Selecting from crystals that contain selenium by their maximum zone-centre phonon frequencies without LO shift

This section searches 13 crystals that contain selenium for one with a maximum zone-centre phonon frequency without LO shift of 381.77 cm⁻¹, to within 7.00 cm⁻¹. Candidates are calculated one at a time with PBE+D3(BJ) in VASP 6.6.1.

Earlier calculations give the volume per atom for each candidate, as shown in the following table.

<table>
<tr><th>candidate</th><th>volume per atom (Å³)</th></tr>
<tr><td>ReTeSe (P-3m1)</td><td>21.4</td></tr>
<tr><td>Ga4In4Se5S3 (P3m1)</td><td>25.7</td></tr>
<tr><td>BiSb3Te2Se4 (Pm)</td><td>28.5</td></tr>
<tr><td>LiNbSe2O7 (Cmcm)</td><td>13.4</td></tr>
<tr><td>SbSeBr (Pnma)</td><td>28.2</td></tr>
<tr><td>In4SeS3 (P1)</td><td>23.9</td></tr>
<tr><td>HfTaSe3S (P3m1)</td><td>21.8</td></tr>
<tr><td>ZrPtSn2Se8 (P2/m)</td><td>24.5</td></tr>
<tr><td>WTeSe (P6_3mc)</td><td>21.9</td></tr>
<tr><td>NbTeSe (P-6m2)</td><td>23.2</td></tr>
<tr><td>Ga3InSe2S2 (P3m1)</td><td>24.2</td></tr>
<tr><td>In4Te2SeS (Cm)</td><td>31.5</td></tr>
<tr><td>ReSeS (P-3m1)</td><td>18.0</td></tr>
</table>

Earlier results suggest a useful rule for crystals that contain selenium: where the volume per atom is larger, the maximum zone-centre phonon frequency without LO shift is mostly lower. The search followed this rule in choosing candidates.

The first candidate is Ga3InSe2S2, and its maximum zone-centre phonon frequency without LO shift comes out as 317.07 cm⁻¹.

The value falls short of the target, and the search therefore moves to a smaller volume per atom. For WTeSe, with a volume per atom of 21.9 Å³, the result is 279.62 cm⁻¹.

The calculation for WTeSe departs from the expected trend and moves away from the target. This indicates that other factors besides the volume per atom play a part. The search continues with the remaining candidates. With the result too low, ReSeS is chosen next for its smaller volume per atom of 18.0 Å³. It gives 378.14 cm⁻¹.

Since this lies within the tolerance, the crystal in question is the one sought, and the search stops after three runs.